## Search over strain along [0001] under uniaxial stress for a chosen Fermi velocity of AgPt (WC type)

Runs with AM05 in SIESTA are used to find the strain along [0001] under uniaxial stress at which AgPt (WC type) reaches a Fermi velocity of 8.808 ×10⁵ m/s. A deviation of up to 0.008 ×10⁵ m/s is accepted. Calculations are available only at 0, +0.75, +1.5 and +2.25 %.

The search starts at 0 %. The result is 8.692 ×10⁵ m/s.
A value that is too low came from the first run. That run used a setting at the end of the range. The remaining candidates all lie on one side. +1.5 % comes next. The result is 8.804 ×10⁵ m/s.
The result matches the target of 8.808 ×10⁵ m/s within the tolerance. No further run is needed.